## Search for the biaxial strain in the (010) plane that gives ZnCd2SeS2 (Imm2) the wanted volume per atom

The aim is to find the biaxial strain in the (010) plane at which ZnCd2SeS2 (Imm2) has a volume per atom of 23.57 Å³ (within 0.04 Å³), using Stillinger-Weber calculations carried out with LAMMPS. Runs are restricted to -2.4, -1.6, -0.8 and 0 %.

The search begins at -0.8 %, where the result is 23.84 Å³.

It is known that stretching a crystal usually gives it more volume. With the current value too high, -2.4 % is chosen next and yields 23.32 Å³.

From a straight line through the two most recent results, the target should be met at roughly -1.63 %. At -1.6 %, the nearest available setting, the result is 23.58 Å³.

Since this is within the tolerance, no further runs are needed, and the search is complete after three runs.